Calculations with PET-MAD-S 1.6 in UPET are used to find the biaxial strain in the (0001) plane at which the density of Ta2C (CdI2 type) comes to 14.993 g/cm³, within 0.050 g/cm³. Only the settings -2.4, -1.2, 0, +1.2 and +2.4 % are available for runs.

The search starts at -1.2 %, with a result of 15.210 g/cm³. Here the value is too high, and stretching a crystal usually lowers its density. This points to +1.2 % as the next setting, which yields 14.735 g/cm³.

Drawing a straight line through the two latest points puts the target at roughly -0.1 %. At 0 %, the nearest available setting, the result is 14.970 g/cm³. The target, 14.993 g/cm³, is reached within the tolerance, so the search ends.

For reference, all of these runs are collected in the following table in the order they were carried out.

```
strain (%)	density (g/cm³)
-1.2	15.210
1.2	14.735
0	14.970
```